## Finding the thickness of a film with (10-10) faces at which CdS (wurtzite) reaches a target mean nearest-neighbour distance

We determine at what thickness of a film with (10-10) faces the mean nearest-neighbour distance of CdS (wurtzite) comes to 2.496 Å within a tolerance of 0.002 Å. The calculations are carried out with PBE in SIESTA. The setup permits computations at 3.6, 7.2, 10.7 and 14.3 Å, and no further settings are included in the series.

The search opens with a run at 10.7 Å, which gives 2.516 Å. This value is too high, and since a single run does not show which way to go, a second run is made at 7.2 Å. It gives 2.497 Å. Since this falls inside the tolerance, the search ends, after two runs in total.